Among 11 sulfur-doped crystals, I looked for one with a change in volume per atom of −2.280 %, within 0.200 %, calculating the change in volume per atom with PBE in the unnamed plane-wave code for one candidate at a time.

The following table gives the distance to the site's neighbours of the candidates, taken from earlier calculations.

```
candidate  crystal structure                     defect  mean distance to neighbours (Å)
TiZn3AgP4              P-43m  S-doped, cell of 36 atoms                           2.5457
Cs2SnI6                Fm-3m  S-doped, cell of 36 atoms                           2.4300
Ca3TiBi2C              P-6m2  S-doped, cell of 28 atoms                           3.3667
SiO2                  P6_322  S-doped, cell of 36 atoms                           2.1062
BaIF                  P4/nmm  S-doped, cell of 24 atoms                           3.9678
GaInAsP                  R3m  S-doped, cell of 28 atoms                           2.6053
HfGe5N8                   Pm  S-doped, cell of 28 atoms                           2.2723
Hf5C3N2                 R-3m  S-doped, cell of 30 atoms                           2.5147
Sr2MgReO6              Fm-3m  S-doped, cell of 40 atoms                           2.2755
Zn2TeSe                P-4m2  S-doped, cell of 32 atoms                           2.3997
Hf5C2N3                 R-3m  S-doped, cell of 30 atoms                           2.5091
```

Among sulfur-doped crystals, a larger distance to the site's neighbours has mostly gone together with a smaller change in volume per atom in earlier results, and this guided the search.

The first calculation, for S-doped Sr2MgReO6, gave 3.941 %. That is too high, so I took a crystal with a larger distance to the site's neighbours next: S-doped Ca3TiBi2C, with a distance to the site's neighbours of 3.3667 Å. It gave −1.528 %. To bring the value down, the next crystal needed a larger distance to the site's neighbours. I took S-doped BaIF, with 3.9678 Å, and the result was −2.091 %. This is the crystal I was looking for, so the search ends here.